**The effective electron mass of crystals that contain cadmium compared with a target value**

Sought: a crystal among 14 crystals that contain cadmium whose effective electron mass is 0.09 mₑ, within 0.02 mₑ. The effective electron mass is obtained with PBEsol in VASP 6.6.1, for one candidate at a time. For each candidate, the minimum direct gap had already been calculated. These values are collected in the table below.

```
candidate            structure  minimum direct gap (eV)
Cs2CdPbBr6              P4/mmm                      1.9
Be3CdTe4                    Cm                      1.8
Cd3S3O10                  P2_1                      3.5
Cd2Bi2S4IBr                 Cm                      1.7
Nb2Cd2O7                 Fd-3m                      2.3
Na2Cd3Se4                P-43m                      0.9
ZnCdSi2S6                   R3                      1.5
ZnAl4CdO8                   Cm                      2.0
MgZn2CdO4                 Ima2                      0.9
Zn5CdSe2S4                P3m1                      1.3
MgZn4CdTe6                  C2                      1.2
CsCdCl3       cubic perovskite                      2.2
Zn2Be3Cd2Se7               R3m                      1.2
Cd3PbTe4                   R3m                      1.0
```

Earlier results for crystals that contain cadmium show that those with a larger minimum direct gap mostly have a larger effective electron mass. This was used to guide the choice of candidates.

The calculation for the first candidate, Cd3S3O10, yields 0.86 mₑ. A crystal with a smaller minimum direct gap is required, as the last value is too high. Na2Cd3Se4, whose minimum direct gap is 0.9 eV, yields 0.11 mₑ. The target of 0.09 mₑ is matched within the tolerance by this crystal, and the search was closed after two runs.